Task: among 9 films with (10-10) faces, find one whose surface energy is 1.779 J/m², within 0.040 J/m². The surface energy comes from EAM calculations in LAMMPS, done one at a time.

The mean nearest-neighbour distance of each candidate is known from earlier calculations:

```
candidate           crystal structure    film  mean nearest-neighbour distance (Å)
Cu5W(10-10)                    P6_322   7.8 Å                                2.491
AlNi(10-10)                      R-3m   6.2 Å                                2.435
ZrAl2(10-10)                 P6_3/mmc  13.7 Å                                2.780
AlCu(10-10)                      R-3m   6.3 Å                                2.517
TaCo2(10-10)                 P6_3/mmc   8.1 Å                                2.466
Fe3Co3NiPd2(10-10)               P31m   7.7 Å                                2.483
AgAu(10-10)                      R-3m   6.8 Å                                2.768
Al2Co(10-10)                    P-3m1   4.8 Å                                2.493
Al3Cu(10-10)                    P-3m1   7.3 Å                                2.571
```

Earlier results for films with (10-10) faces show that those with a larger mean nearest-neighbour distance mostly have a lower surface energy. This guides the choice of the next candidate.

The first calculation, for Al2Co(10-10), gives 2.052 J/m². The value lies above the target, so the next candidate needs a larger mean nearest-neighbour distance. Al3Cu(10-10), with 2.571 Å, gives 0.942 J/m². Joining the last two results by a straight line suggests a mean nearest-neighbour distance of about 2.512 Å. AlCu(10-10), at 2.517 Å, is the nearest remaining candidate and gives 1.395 J/m². Given the rule of the search and the results of three runs, the wanted mean nearest-neighbour distance should be between 2.493 Å and 2.517 Å. No candidate that has not yet been tried has a value in that span, so the search ends without a match. The best result was 2.052 J/m², for Al2Co(10-10).